To determine the biaxial strain in its plane at which ZrHfS4 (single layer) attains a band gap of 1.04 eV, within 0.02 eV, a series of PBEsol calculations was carried out in ABINIT 10.8.3. Calculations are available only at 0, +0.75, +1.5 and +3 %, so the search is confined to these settings.

Starting at +0.75 %, the calculation gives 1.13 eV. The result lies above the target. To find out which way to go, a further run at 0 % was performed, which gives 1.04 eV. This lies within the tolerance, and the search ended there.